## Matching a wanted change in volume per atom within a set of point defects in crystals that contain sulfur

Target: a change in volume per atom of -0.608 %, with a tolerance of 0.060 %. Candidates: 11 point defects in crystals that contain sulfur. Each is calculated in turn with rVV10 in the unnamed plane-wave code.

For each candidate, the distance to the site's neighbours from earlier calculations is listed here.

| candidate | crystal structure | defect | mean distance to neighbours (Å) |
|---|---|---|---|
| WMoTe3S | P3m1 | Hf-doped, cell of 24 atoms | 2.712 |
| Ge4TeSe2S | Pm | As-doped, cell of 32 atoms | 2.605 |
| NbMoS4 | Cm | P-doped, cell of 36 atoms | 2.460 |
| InSbS | C2/m | O-doped, cell of 36 atoms | 2.178 |
| WMo3S8 | P-6m2 | Br-doped, cell of 36 atoms | 2.700 |
| NbSn2Se3S3 | P3m1 | As-doped, cell of 36 atoms | 2.621 |
| Hf3Te4S2 | P3m1 | I-doped, cell of 36 atoms | 2.983 |
| WS2 | P6_3/mmc | Ge-doped, cell of 24 atoms | 2.775 |
| Ge2SeS | P2_1/m | Al-doped, cell of 32 atoms | 2.427 |
| Ta2W2TeS7 | P3m1 | V-doped, cell of 48 atoms | 2.549 |
| Zr4Te3Se3S2 | P3m1 | I-doped, cell of 36 atoms | 3.020 |

We choose candidates with one rule in mind: in earlier results for point defects in crystals that contain sulfur, those with a larger distance to the site's neighbours mostly had a larger change in volume per atom.

The first candidate is O-doped InSbS, with a change in volume per atom of -1.085 %. Because the result is too low, Al-doped Ge2SeS is calculated next. Its distance to the site's neighbours of 2.427 Å is larger, and it yields -0.634 %. The result is close enough to -0.608 %, so we have found the crystal we were after.